For Ni (hcp), the mean nearest-neighbour distance depends on the thickness of a film with (10-10) faces. Using PET-OMat-S in UPET, we search for the thickness of a film with (10-10) faces that gives 2.4131 Å, within 0.0020 Å. Consider only 4.2, 6.4, 8.5 and 10.6 Å, since runs at any other setting are not possible here.

The first run, at 4.2 Å, gives 2.4056 Å. At the outermost setting the value is too low. The remaining candidates all lie on one side, and the next is 8.5 Å. This run gives 2.4271 Å. Since the target falls between the values at 4.2 Å and 8.5 Å, we try 6.4 Å, which lies in between, and obtain 2.4137 Å. Since this agrees with the target 2.4131 Å within the tolerance, the search stops here.